Calculations with r2SCAN+rVV10, run in the unnamed code, can tell us at which share of Ni replaced by Pt the lattice parameter c of NiSe2 (CdI2 type) comes to 4.959 Å, within a tolerance of 0.020 Å. The calculations can only be carried out at a fixed set of settings, namely 0, 33.3, 66.7 and 100 %.

A first calculation at 66.7 % yields 5.098 Å. That is too high, and a single run does not show which way to move, so a second run is made at 33.3 %. It gives 5.031 Å. Continuing in the same direction, to 0 %, gives 4.970 Å, since the previous step had not gone far enough. The value now falls within the accepted range around the target, so the search is complete after three runs.

For reference, all the runs mentioned so far are collected here in the order they were made.

```json
[
  {"share replaced (%)": 66.7, "c (Å)": 5.098},
  {"share replaced (%)": 33.3, "c (Å)": 5.031},
  {"share replaced (%)": 0, "c (Å)": 4.970}
]
```